The question is which of 16 crystals that contain nitrogen has a Debye temperature of 976.47 K, within 30.00 K. The Debye temperature is calculated for one candidate at a time with LDA in CP2K. From earlier calculations, volume per atom is available for every candidate and is given in the table below.

```
candidate  structure  volume per atom (Å³)
AlGa2As2N       P3m1                 17.99
Al3PN2          Imm2                 12.74
AlIn3N4        P-43m                 13.82
AlN        rock salt                  8.02
ScAl3N4        P-43m                 11.07
AlGaInN3        P3m1                 12.18
InN         wurtzite                 15.27
Al4PN3         P-43m                 12.28
Ca6BiSbN2      Fm-3m                 21.89
Ca6PbBiN2      Fm-3m                 22.19
ScAlN2          R-3m                  9.48
TiVCN         P4/mmm                  8.88
Ti4CN3         Pm-3m                  9.20
ScInN2        P4/mmm                 11.69
Zr4CN3         Pm-3m                 11.78
InN        rock salt                 12.40
```

Earlier results for crystals that contain nitrogen indicate that those with a larger volume per atom mostly have a lower Debye temperature, and the choice was guided by this.

Starting with Ca6BiSbN2, a value of 406.65 K is found. As the result is below the target, Al3PN2 was chosen next for its smaller volume per atom (12.74 Å³). This gives 749.90 K. Too low a value is obtained, so the search moves to a smaller volume per atom. Ti4CN3, at 9.20 Å³, gives 1016.89 K. The linear estimate based on the last two points gives a volume per atom of about 9.74 Å³. Among the candidates not yet calculated, ScAlN2 is closest at 9.48 Å³. It gives 964.22 K. The result lies within tolerance, so this is the crystal being searched for.